Setting the net spin moment per atom of Fe (bcc) through the thickness of a film with (001) faces

At what thickness of a film with (001) faces does Fe (bcc) reach a net spin moment per atom of 2.47 μB, to within 0.02 μB? I run PBE calculations in Quantum ESPRESSO to answer that. Keep in mind that the setup allows 4.3, 9.9, 15.6 and 21.3 Å and nothing else.

The first result, at 21.3 Å, is 2.42 μB. A value below the target came from the very first run, which used an extreme setting. Only the settings on the opposite side are left, and 15.6 Å is tried next, giving 2.48 μB. This lies within the tolerance, so I stop the search.